Using the unnamed code with PBE+D3(BJ), we change the share of In replaced by Al for GaIn3TeSe3 (Cm) until its lattice parameter b lies within 0.010 Å of 3.965 Å. You can run the calculation at 0, 33.3, 66.7 and 100 %, but at no other setting.

The first run, at 100 %, gives 3.830 Å.

Since the first run, at an extreme setting, came out too low, the search can only move in one direction. 66.7 % is next and yields 3.889 Å.

A straight line through the last two results points to roughly 24 %. We take 33.3 %, the nearest setting available, and get 3.968 Å.

That meets the target 3.965 Å within the tolerance. Search complete after three runs.

The table lists all runs described above in the order in which they were made.

| share replaced (%) | b (Å) |
|---|---|
| 100 | 3.830 |
| 66.7 | 3.889 |
| 33.3 | 3.968 |